Out of 11 crystals of four elements, which one has an elastic constant C11 of 190.67 GPa, to within 5.00 GPa? I calculated the candidates one by one with PBE+D3(BJ) in the unnamed code.

The table below lists the mean nearest-neighbour distance of each candidate, as known from earlier calculations.

\begin{tabular}{lr}
\hline
candidate & mean nearest-neighbour distance (Å) \\
\hline
Ta3NbSeS7 (P3m1) & 2.48 \\
In8TeSe6S (R3m) & 2.65 \\
BiSbSe2S (R3m) & 2.81 \\
TiGePTe2 (R3m) & 2.65 \\
WMoSeS3 (P3m1) & 2.43 \\
HfTaSeS3 (P3m1) & 2.52 \\
ZrNb2SnS8 (P3m1) & 2.52 \\
Mo4Te3Se4S (P3m1) & 2.56 \\
TaWSe3S (P3m1) & 2.52 \\
ZrHf3P4I4 (P3m1) & 2.68 \\
TiSnSeS3 (P3m1) & 2.55 \\
\hline
\end{tabular}

To choose the next candidate, it helps that for crystals of four elements a larger mean nearest-neighbour distance has mostly gone with a lower elastic constant C11 in earlier results.

1. The first candidate is HfTaSeS3, with an elastic constant C11 of 148.99 GPa.
2. That is too low, so the next candidate should have a smaller mean nearest-neighbour distance: WMoSeS3, with 2.43 Å. It gives 229.63 GPa.
3. From a straight line through the two most recent results, the target should sit at a mean nearest-neighbour distance of about 2.47 Å. The best match left is Ta3NbSeS7 at 2.48 Å, giving 195.40 GPa.

This crystal matches the target within tolerance, which ends the search.